### Finding the share of Zn replaced by In that gives Zn4SeS3 (Pm) a target lattice parameter c

Search over share of Zn replaced by In for Zn4SeS3 (Pm), target lattice parameter c 6.64 Å within 0.01 Å, using PBEsol in VASP. Choice of setting is restricted to 0, 6.25, 12.5 and 25 %.

Start at 25 %, giving 6.82 Å. Value too high at the extreme setting of the first run. That leaves settings on one side only. Next: 12.5 %, giving 6.76 Å. Right direction, not far enough. Next 0 %: 6.64 Å. This lies within tolerance. No further runs are needed.